Screening crystals of space group P-4m2 by bulk modulus

Among 12 crystals of space group P-4m2, which one has a bulk modulus of 42.70 GPa (within 4.00 GPa)? We compute candidates singly with PET-OMat-S in UPET.

For each candidate, the table gives the volume per atom known from earlier calculations.

```
candidate	volume per atom (Å³)
CdSnAs2	29.57
Zn2TeS	24.68
Ga2FeMoGe2	16.08
Ni2PCl	15.70
Li12MoTeN8	10.15
Hf2SiGeS2	17.09
Zn2TeSe	26.55
Sc2Au2GeSn	21.90
AlInB2N4	9.17
Zn3Ni3AuPt	13.35
ZrHfSiGeS2	17.29
TiTaAl3Co3	13.70
```

For crystals of space group P-4m2, earlier results link a larger volume per atom mostly to a lower bulk modulus. We pick candidates with this in mind.

The search begins with AlInB2N4 and obtains 224.34 GPa.

That is too high, so we take a crystal with a larger volume per atom: CdSnAs2, with 29.57 Å³. It gives 43.50 GPa.

This meets the target 42.70 GPa, so this crystal is the one we look for. The search ends after two runs.